**Finding the share of Ti replaced by Zr that gives TiNiGe (half-Heusler) the wanted density**

For TiNiGe (half-Heusler), I'm looking for the share of Ti replaced by Zr that gives a density of 7.35 g/cm³ ± 0.04 g/cm³, using PBEsol in the unnamed plane-wave code. The settings we could run are 0, 25, 50, 75 and 100 %. Nothing in between was computed.

Run 1 at 25 % comes out at 6.98 g/cm³.

Below target. To see which way to go, the next run is at 50 %, with 7.15 g/cm³.

Drawing a straight line through the last two results puts the target near 79 %. I ran the nearest setting, 75 %, and got 7.33 g/cm³.

Close enough to the target of 7.35 g/cm³. Done after three runs.

For reference, these are all the runs from this search, in the order they were carried out.

| share replaced (%) | density (g/cm³) |
|---|---|
| 25 | 6.98 |
| 50 | 7.15 |
| 75 | 7.33 |